## Searching crystals that contain aluminium for a target elastic constant C11

The question is which of 10 crystals that contain aluminium comes within 10.00 GPa of an elastic constant C11 of 53.89 GPa. Calculations with MACE-MPA-0 in MACE check one candidate at a time.

From earlier calculations, the candidates have the following volumes per atom:

```
candidate	structure	volume per atom (Å³)
Y4AlPd4Bi	P4/m	22.608
AlGaInSb3	P3m1	31.822
TiAl2Cu	P4/mmm	14.595
Al2Au	antifluorite	18.548
Al6Ni5Rh	P4/mmm	12.275
NbAlCoRh	P4mm	13.997
CaAl6	Pm-3m	33.366
NbAlPb2O6	P4/mmm	12.806
AlInCu2Se4	P-3m1	24.836
HfTaAl4C5	R3m	11.636
```

In crystals that contain aluminium, a larger volume per atom usually comes with a lower elastic constant C11, according to earlier results. The search relies on this. The first candidate is Al2Au, with an elastic constant C11 of 155.45 GPa. Since the value is too high, we choose AlInCu2Se4, whose volume per atom is larger at 24.836 Å³. Its result is 66.11 GPa. The result exceeds the target. We move to a larger volume per atom and pick AlGaInSb3 (31.822 Å³), which gives 81.26 GPa. For AlGaInSb3, the value moves the wrong way. The volume per atom alone does not settle the outcome. Since the value is too high, we choose CaAl6, whose volume per atom is larger at 33.366 Å³. Its result is 58.41 GPa. The result matches the target of 53.89 GPa within the tolerance. This is the crystal the search looks for.